The biaxial strain in the (11-20) plane at which the minimum direct gap of ZnS (P6_3mc) reaches 2.299 eV, within 0.009 eV, is sought by calculations with TM in VASP. The geometries were taken from an earlier relaxation with r2SCAN. Calculations are available for -0.8, 0, +0.8 and +1.6 % only.

The first calculation, at 0 %, results in 2.283 eV. The value is too low. Since one run does not show which way to go, a second run is made at −0.8 %, giving 2.305 eV. This is within the tolerance, and the search is ended.